The aim is to find the share of In replaced by Al at which the estimated Vickers hardness of In4SbAsP2 (Pmm2) reaches 3.9 GPa, to within 0.1 GPa. This is determined from calculations with PET-OMat-S in UPET. Calculations are available only at 0, 25, 50, 75 and 100 %.

At 75 %, the first calculation gives 5.2 GPa. The value is above the target. One run alone does not indicate the direction, so a second is made at 100 %, giving 5.8 GPa. On a linear estimate from the two latest runs, the target lies near 21 %. The nearest setting is 25 %, giving 4.3 GPa. A straight line through the last two runs reaches the target at about 5 %. The nearest available setting is 0 %, which gives 3.9 GPa. That is close enough to the target of 3.9 GPa, and the search stops after four runs.